For In4Ni7Au (P-6m2), a volume per atom of 14.135 Å³ is wanted, within 0.070 Å³. The pressure that gives it is found from MACE-MPA-0 calculations in MACE. Runs are possible only at 0, 4, 8, 12 and 16 GPa.

First, 4 GPa is tried. It gives 14.524 Å³. 12 GPa is chosen next. The reason is that the current value is too high and pressure lowers the volume per atom. The run at 12 GPa gives 13.830 Å³. From a linear estimate, the target is expected near 8.5 GPa. So 8 GPa is used, as the closest setting. The result is 14.152 Å³. With this, the tolerance is met after three runs. No further runs are made.